## Finding the biaxial strain in the (001) plane that gives GaInSbP (Pmm2) a chosen in-plane stress

We want to find the biaxial strain in the (001) plane at which GaInSbP (Pmm2) has an in-plane stress of 1.47 GPa, give or take 0.20 GPa. To get there we run PBE calculations in VASP 6.6.1. Keep in mind that runs are possible only at -2, -1, +1 and +2 %, and at no other setting.

The first run is at −1 %, and it gives −0.83 GPa. Here the physics tells us where to go: more stretching needs more tensile stress. Our value is too low, so we step to +1 % and get 0.77 GPa. The linear estimate from the last two runs is about +1.9 %. We take +2 %, the nearest setting we have, which gives 1.49 GPa. Close enough, so no further runs are needed.

Here are all the runs described above, in the order they were made.

| strain (%) | in-plane stress (GPa) |
|---|---|
| −1 | −0.83 |
| 1 | 0.77 |
| 2 | 1.49 |